At which pressure does LaAs (rock salt) have a maximum zone-centre phonon frequency without LO shift of 135.3 cm⁻¹, within 0.7 cm⁻¹? The calculations below, done with PBE in Quantum ESPRESSO, answer this. Runs are possible only at 0, 1, 2, 3 and 4 GPa.

I started at 2 GPa, which gives 129.9 cm⁻¹.

The value lies below the target. To learn which way to go, a second run was made at 4 GPa, giving 137.4 cm⁻¹.

The linear estimate from the last two runs is about 3.4 GPa. The closest setting available is 3 GPa, giving 133.8 cm⁻¹.

No setting reaches the target of 135.3 cm⁻¹ within the tolerance. The target lies between the results for 3 GPa and 4 GPa, which are neighbouring settings, but neither result is close enough. The closest is 3 GPa, at 133.8 cm⁻¹. A straight line between the two results reaches 135.3 cm⁻¹ at about 3.4 GPa.